At which biaxial strain in the (0001) plane does the volume per atom of Al2O3 (R-3c) reach 8.57 Å³, within 0.02 Å³? Rigid-ion Morse calculations in LAMMPS are used to find out. Runs are available only at -2, -1, 0, +1 and +2 %.

We begin at -1 % and obtain 8.22 Å³. The result so far is too low. Since stretching a crystal usually gives it more volume, the next run uses +1 %, which gives 8.45 Å³. From the last two runs, a straight line places the target at roughly +2.0 %, so the nearest available setting, +2 %, is run next and gives 8.57 Å³. The result matches the target of 8.57 Å³ within the tolerance, so the search stops after three runs.

All runs are collected in the following table, in the order of calculation.

| strain (%) | volume per atom (Å³) |
|---|---|
| -1 | 8.22 |
| 1 | 8.45 |
| 2 | 8.57 |